The aim is to find, among 12 films with (110) faces that contain molybdenum, one with a surface energy of 3.6 J/m², within 0.1 J/m². Candidates are calculated one at a time with PBEsol in GPAW 26.7.0.

Each candidate's mean nearest-neighbour distance, known from earlier calculations, is given in the following table.

<table>
<tr><th>candidate</th><th>crystal structure</th><th>film</th><th>mean nearest-neighbour distance (Å)</th></tr>
<tr><td>Mo(110)</td><td>bcc</td><td>11.1 Å</td><td>2.6381</td></tr>
<tr><td>Nb2WMo2(110)</td><td>C2/m</td><td>8.5 Å</td><td>2.6137</td></tr>
<tr><td>TiMoSi4(110)</td><td>F222</td><td>4.0 Å</td><td>2.5341</td></tr>
<tr><td>Ti2AlMo(110)</td><td>Heusler</td><td>6.7 Å</td><td>2.6593</td></tr>
<tr><td>MoC(110)</td><td>zinc blende</td><td>11.5 Å</td><td>1.9798</td></tr>
<tr><td>WMoGe4(110)</td><td>Cmme</td><td>6.1 Å</td><td>2.5054</td></tr>
<tr><td>Ba2CaMoO6(110)</td><td>Fm-3m</td><td>8.9 Å</td><td>2.1087</td></tr>
<tr><td>WMoSi4(110)</td><td>P4/mmm</td><td>9.0 Å</td><td>2.5311</td></tr>
<tr><td>W6Mo(110)</td><td>C2/m</td><td>8.7 Å</td><td>2.6148</td></tr>
<tr><td>MoN(110)</td><td>I4/mmm</td><td>6.0 Å</td><td>2.0056</td></tr>
<tr><td>WMoSi3Ge(110)</td><td>P4mm</td><td>9.1 Å</td><td>2.5359</td></tr>
<tr><td>Nb3Co2Mo(110)</td><td>Fmm2</td><td>8.5 Å</td><td>2.4735</td></tr>
</table>

In earlier results for films with (110) faces that contain molybdenum, crystals with a larger mean nearest-neighbour distance mostly show a higher surface energy, and the candidates are chosen accordingly. W6Mo(110) is the first candidate. Its surface energy is 3.8 J/m². WMoSi3Ge(110) follows, as its mean nearest-neighbour distance of 2.5359 Å is smaller and the last result was too high. The result is 2.3 J/m². A straight line through the last two results puts the target at a mean nearest-neighbour distance of about 2.6043 Å. Of those left, Nb2WMo2(110) comes nearest (2.6137 Å), and it gives 3.2 J/m². After three runs, no crystal matching the target of 3.6 J/m² was found. The results and the search rule place the required mean nearest-neighbour distance between 2.6137 Å and 2.6148 Å. No remaining candidate lies in this interval. Closest so far: W6Mo(110), with 3.8 J/m².